Pressure needed for a given volume per atom in SnPbO3 (cubic perovskite)

Target: a volume per atom of 13.3 Å³ ± 0.1 Å³ for SnPbO3 (cubic perovskite). Setting varied: pressure. Method: PBE, run in Quantum ESPRESSO 7.5. The accessible settings are limited to 0, 2, 4 and 8 GPa.

At 0 GPa the first run gives 14.0 Å³.

The result so far is too high. As pressure lowers the volume per atom, the search moves to 2 GPa, which yields 13.9 Å³.

Since the last step fell short, the search goes on to 4 GPa, which gives 13.7 Å³.

A straight line through the last two runs reaches the target at about 8.0 GPa. The nearest available setting is 8 GPa, which gives 13.4 Å³.

This matches the target of 13.3 Å³ within the tolerance, so the search ends after four runs.